Which strain along [100] under uniaxial stress gives SiGe5 (Imm2) the right volume per atom

The question here is at which strain along [100] under uniaxial stress the volume per atom of SiGe5 (Imm2) reaches 21.00 Å³, within 0.02 Å³. We'll answer it with LDA calculations in CP2K 2026.2. We can only run it at -3, -2, -1 and 0 %, so those are the settings to pick from.

Our first run is at 0 %, and it comes out at 21.41 Å³. We know that stretching a crystal usually gives it more volume. With the current value too high, the sensible next step is -1 %, and that gives 21.27 Å³. A linear estimate based on the last two runs says about -2.9 %. The nearest setting we have is -3 %, giving 21.00 Å³. This result meets the target within the tolerance, and with three runs made, we're finished.